The question here is at which pressure the volume per atom of In (I4/mmm) reaches 22.901 Å³, within 0.080 Å³. We answer it with LDA calculations in Quantum ESPRESSO. The available settings are limited to 0, 1, 2 and 4 GPa.

At 0 GPa, the first calculation yields 24.505 Å³.

Our current value is too high, and pressure lowers the volume per atom. The search therefore moves to 1 GPa, which gives 24.080 Å³.

The last two runs, joined by a straight line, put the target at roughly 3.8 GPa. At 4 GPa, the closest setting to that, the result is 22.946 Å³.

That does it: 4 GPa gives 22.946 Å³, close enough to the target of 22.901 Å³. In all, we made three runs.